The task is to find the strain along [001] under uniaxial stress at which Sn (I4_1/amd) has a mean nearest-neighbour distance of 3.065 Å. A deviation of 0.001 Å is allowed. Each run is a calculation with r2SCAN-L, done in VASP. Calculations are available only at -1, -0.5, 0, +0.5 and +1 %.

First, a run at 0 %. This gives 3.059 Å. This is too low. One run does not show which way to go. So a second run is made at +0.5 %. It gives 3.055 Å. The last step went the wrong way. So the next run is at -0.5 %, on the other side. It gives 3.062 Å. The last two runs define a straight line. On it, the target lies at roughly -0.93 %. The closest setting we can use is -1 %, which gives 3.065 Å. This value is close enough to the target of 3.065 Å. The search stops here.